For Zr3Si5C8 (P-4), the biaxial strain in the (100) plane is varied until the calculated volume per atom equals 12.17 Å³ within 0.01 Å³. All runs use LDA in GPAW. Calculations are available only at the following settings: 0, +0.5, +1 and +1.5 %.

An initial run is made at 0 % and gives 12.07 Å³. At this stage the result is too low. It is known that stretching a crystal usually gives it more volume. The search therefore moves to +1 %, where the value is 12.17 Å³. This is within the tolerance of the target, and the search ends.